# Finding a target minimum direct gap within crystals of space group P4mm that contain oxygen

We search 9 crystals of space group P4mm that contain oxygen for one with a minimum direct gap of 1.9 eV to within 0.1 eV. Candidates are calculated one after another using PBE in CP2K. The calculations start from structures that had been relaxed with PBE+D3(BJ).

For all candidates, the mean atomic mass is known in advance, as given in the following table.

```json
[
  {"candidate": "KNbSb2O6", "mean atomic mass (u)": 47.2},
  {"candidate": "SrZrI2O2", "mean atomic mass (u)": 77.4},
  {"candidate": "CaZrI2O2", "mean atomic mass (u)": 69.5},
  {"candidate": "BaZrI2O2", "mean atomic mass (u)": 85.7},
  {"candidate": "NaNbSb2O6", "mean atomic mass (u)": 45.5},
  {"candidate": "ZnSnO2", "mean atomic mass (u)": 54.0},
  {"candidate": "CdSnO2", "mean atomic mass (u)": 65.8},
  {"candidate": "LiNbSb2O6", "mean atomic mass (u)": 43.9},
  {"candidate": "ZrPbI2O2", "mean atomic mass (u)": 97.4}
]
```

In crystals of space group P4mm that contain oxygen, as earlier results show, those with a higher mean atomic mass mostly also have a larger minimum direct gap. The search is directed accordingly.

1. A first calculation for CdSnO2 yields 1.1 eV.
2. Since the result is too low, the next candidate should have a higher mean atomic mass. We choose BaZrI2O2, with 85.7 u, and obtain 1.9 eV.

The search thus ends with this crystal, which meets the target within the tolerance.